So we have 11 crystals that contain sodium to pick from. Target maximum zone-centre phonon frequency without LO shift: 200.7 cm⁻¹, tolerance 10.0 cm⁻¹. Calculations are PET-MAD-S 1.6 in UPET, one crystal at a time.

We already know the volume per atom of each candidate from earlier calculations. Here they are.

| candidate | structure | volume per atom (Å³) |
|---|---|---|
| Na2CuSbI6 | P4/m | 36.570 |
| NaCuSnN2 | P-4m2 | 15.427 |
| Cs2NaBr3 | P-3m1 | 39.689 |
| Na2SnAs2 | Ibam | 28.027 |
| Na2TiCl6 | Fm-3m | 24.503 |
| Na2Ga2Te3Se | Fmm2 | 27.605 |
| Cs2NaI3 | P-3m1 | 48.350 |
| Na4BN2Cl | P4/mmm | 25.894 |
| Na6BiAs | P-6m2 | 27.746 |
| Na4SeS | P4/mmm | 24.396 |
| NaAuS2 | I4_1/amd | 19.667 |

In crystals that contain sodium, earlier results link the two the other way round. A larger volume per atom mostly means a lower maximum zone-centre phonon frequency without LO shift. We let that steer the choice.

Start with Na2TiCl6. It comes out at 344.0 cm⁻¹. The value is too high, so we move to a larger volume per atom. We take Na2Ga2Te3Se (27.605 Å³) and get 248.4 cm⁻¹. Linear estimate: a volume per atom of about 29.153 Å³. Closest remaining: Na2SnAs2, at 28.027 Å³. Value: 231.4 cm⁻¹. Too high. So next we want a larger volume per atom. That's Na2CuSbI6, at 36.570 Å³. It gives 137.3 cm⁻¹. Here is where the search stands after four runs. Going by the results and the rule that guided us, the crystal we want should have a volume per atom between 28.027 Å³ and 36.570 Å³. No candidate left to try sits in that window. The closest result was for Na2SnAs2, with 231.4 cm⁻¹.